### Searching crystals of space group P4/mbm for a chosen volume per atom

Among 9 crystals of space group P4/mbm, we look for one with a volume per atom of 13.59 Å³, within 0.80 Å³. We calculate candidates one by one with PBE in the unnamed code.

The table lists the mean atomic mass of each candidate, which we already know.

| candidate | mean atomic mass (u) |
|---|---|
| Ca3In2 | 70.0 |
| Ca3Ag2 | 67.2 |
| Sr2ZrSnO6 | 48.1 |
| Rb2BrF | 67.5 |
| Ta2CrB2 | 87.1 |
| ScAlO3 | 24.0 |
| LiRh2Si2 | 53.8 |
| Nb2CrB2 | 51.9 |
| Ca3Hg2 | 104.3 |

The choice follows a trend seen in earlier results for crystals of space group P4/mbm. Those with a higher mean atomic mass mostly have a larger volume per atom. Our first choice, Nb2CrB2, yields 11.49 Å³. Since the value lies below the target, we move to a higher mean atomic mass and take LiRh2Si2, at 53.8 u. It yields 13.64 Å³. This is the crystal we are looking for, so the search stops here.